We seek the strain along a shortest lattice vector under uniaxial stress at which InSe (single layer) has a band gap of 1.669 eV, to within 0.009 eV, and we use PBEsol in Quantum ESPRESSO to find it. Our calculations admit no settings other than -0.8, 0, +0.8 and +1.6 %.

The search opens with a run at +0.8 %. It yields 1.598 eV. The result lies below the target. Since a single run does not show the direction, we try +1.6 % next and obtain 1.543 eV.

The last two runs, joined by a straight line, point to roughly -0.23 %. We choose 0 %, the nearest available setting, and find 1.652 eV. The last step goes the right way but not far enough, so we move on to -0.8 %. It gives 1.696 eV. No available setting meets the target of 1.669 eV. It lies between the results for the neighbouring settings -0.8 % and 0 %, but both miss the tolerance. The search reports 0 % as the closest, with 1.652 eV, and a linear interpolation places the target at about -0.31 %.